For Pb5Te4S (I4/mmm), the goal is a lattice parameter a of 4.513 Å within 0.003 Å, and PBE calculations in VASP are used to find the pressure that achieves it. Runs were possible at 0, 0.5, 1, 1.5 and 2 GPa and at no other settings, which limits the question to these points.

The first run, at 0 GPa, gives 4.583 Å. The value so far was too high. Because pressure usually shortens the lattice parameters, the next run used 0.5 GPa, which gave 4.564 Å. A straight line through the last two runs reaches the target at about 1.84 GPa. The nearest available setting is 2 GPa, which gives 4.514 Å. This lies within the tolerance, so the search ends here.